Exercise: the biaxial strain in the (0001) plane that gives Na2Be3S4 (P-6m2) a chosen maximum zone-centre phonon frequency without LO shift

Problem: for Na2Be3S4 (P-6m2), which biaxial strain in the (0001) plane brings the maximum zone-centre phonon frequency without LO shift to 755.08 cm⁻¹ within 4.00 cm⁻¹? Each trial is a PBEsol calculation in VASP. The search is restricted to -1.2, 0, +1.2 and +2.4 %, since no other settings can be run.

Start at +2.4 %: the result is 682.56 cm⁻¹. Result of the first run: too low, at the end of the range. Hence the search continues on the one remaining side, with 0 %, which gives 729.23 cm⁻¹. A linear estimate gives about -1.3 %. The nearest setting that can be run is -1.2 %. It gives 754.52 cm⁻¹. This matches 755.08 cm⁻¹ within the tolerance, which ends the search.